Finding the pressure that gives RbIn6Ag4 (P-6m2) a chosen lattice parameter a

We want the pressure that brings the lattice parameter a of RbIn6Ag4 (P-6m2) to 7.9461 Å. A deviation of up to 0.0100 Å is accepted. The runs use PBEsol, in VASP. Only a fixed set of settings is allowed: 0, 2, 4 and 8 GPa.

Run one, at 0 GPa, returns 8.1218 Å.

So far the value is too high. Since pressure usually shortens the lattice parameters, the search moves to 4 GPa. The result is 7.9525 Å.

This meets the target of 7.9461 Å. We stop here.